### The density of ZrO2 (P4_2/nmc) as a function of the strain along [001] under uniaxial stress

To find the strain along [001] under uniaxial stress that brings the density of ZrO2 (P4_2/nmc) to 6.200 g/cm³ within 0.010 g/cm³, a series of PBEsol calculations was run in VASP. Calculations are, however, available only at -2.4, -1.2, 0, +1.2 and +2.4 %, so the answer must be drawn from these settings alone.

A first calculation at 0 % produces 6.145 g/cm³. Because stretching a crystal usually lowers its density, a value that is too low indicates which side of the range to explore. The next run, at -1.2 %, yields 6.203 g/cm³.

This agrees with the target of 6.200 g/cm³ to within the tolerance, and the search ends after two runs. The runs, interpolated, suggest that 6.200 g/cm³ itself corresponds to approximately -1.14 %.